Selecting from crystals that contain gallium by band gap

The aim is to find, among 11 crystals that contain gallium, one with a band gap of 3.035 eV (tolerance 0.100 eV). Each candidate is calculated in turn with PBE in Quantum ESPRESSO. These calculations use structures relaxed with PBEsol.

Known values of the mean atomic mass for the candidates:

```
candidate    structure  mean atomic mass (u)
Ga3InP4          P-4m2                  56.0
AlGa2InO6           R3                  37.7
YSc2AlGa4N8      I-4m2                  37.3
GaInAsN             Pm                  68.4
GaAlN2          Pmc2_1                  31.2
Ga2CdSe4            P1                  81.1
Ga3In3Sb2N4         Cm                  71.1
AlGa2InP4           Pm                  50.6
Al2GaInNi4        Pmmm                  59.2
GaN          rock salt                  41.9
BaGa2           P4/nmm                  92.3
```

Among crystals that contain gallium, a higher mean atomic mass has mostly gone with a smaller band gap in earlier results. The choice follows this. The first candidate is Ga2CdSe4, with a band gap of 0.689 eV. Since the value is too low, we pick YSc2AlGa4N8 with its lower mean atomic mass (37.3 u) and obtain 1.773 eV. Below the target, hence GaAlN2 next, whose mean atomic mass of 31.2 u is lower. Result: 3.057 eV. The result is within tolerance, so this is the crystal sought, and the search ends after three runs.